## The strain along [1-100] under uniaxial stress at which ZrMoN2 (R-3m) reaches a target Fermi velocity

We look for the strain along [1-100] under uniaxial stress at which the Fermi velocity of ZrMoN2 (R-3m) reaches 4.1 ×10⁵ m/s within 0.1 ×10⁵ m/s, and answer this with LDA calculations in SIESTA. The calculations start from crystal structures relaxed with PBE. Only the settings 0, +1.5, +3 and +4.5 % are open to calculation.

The search begins at 0 %, where the result is 4.8 ×10⁵ m/s.

A first result above the target at the outermost setting leaves only one direction open. The search therefore turns to +3 % and finds 4.1 ×10⁵ m/s.

The value falls within the tolerance, and the search concludes here.